### A target mean nearest-neighbour distance among crystals that contain lead

Which of 13 crystals that contain lead has a mean nearest-neighbour distance of 2.26 Å, within 0.04 Å, is determined by calculating the mean nearest-neighbour distance for one candidate at a time with rVV10 in the unnamed code.

The mean atomic mass is already known for each candidate and is listed below.

| candidate | mean atomic mass (u) |
|---|---|
| PbH22C16Br6N2F2 (P-1) | 19.73 |
| SnPbSeS (Pm) | 109.24 |
| PbSe (I4/mmm) | 143.09 |
| Si4Ge4Pb3C3 (R3m) | 75.75 |
| HgPbSe2 (P3m1) | 141.43 |
| Ge4PbTe4S (R3m) | 104.02 |
| Si4Ge2PbC3 (P3m1) | 50.08 |
| SrPbO2 (P4mm) | 81.70 |
| Mg5CdPb6O12 (I4mm) | 69.55 |
| CdPbSe2 (P-6m2) | 119.39 |
| PbBiAsI2 (P-6m2) | 148.98 |
| Pb3I5Br (P3m1) | 148.44 |
| Si2Ge2PbC (P3m1) | 70.11 |

Earlier results for crystals that contain lead show that those with a higher mean atomic mass mostly have a larger mean nearest-neighbour distance. For crystals that contain lead, this is used to guide the choice. For PbSe, the first candidate, a mean nearest-neighbour distance of 3.12 Å is obtained. As the last value lies above the target, SrPbO2, with a lower mean atomic mass of 81.70 u, follows. It yields 2.40 Å. A straight-line estimate through the last two results gives a mean atomic mass of about 69.76 u. The nearest remaining candidate, Mg5CdPb6O12 at 69.55 u, yields 2.17 Å. The last two results, joined by a straight line, point to a mean atomic mass of about 74.30 u. The candidate Si4Ge4Pb3C3, with 75.75 u, lies closest and gives 2.27 Å. The crystal sought is thereby found, and no further candidates are examined.